At which pressure does the band gap of AlN (wurtzite) reach 4.36 eV, within 0.03 eV? We answer this with PBE calculations in Elk 10.4.9. Before the calculations, the structures were relaxed with PBEsol. We can only run the calculations at 0, 5, 10 and 20 GPa.

A first calculation at 0 GPa returns 4.19 eV.

The first run used an end setting and gave a value that was too low. Only settings on one side remain. The next is 5 GPa, which gives 4.38 eV.

This is within the tolerance, so the search ends.

Exactly 4.36 eV would need about 4.47 GPa, by interpolation between runs.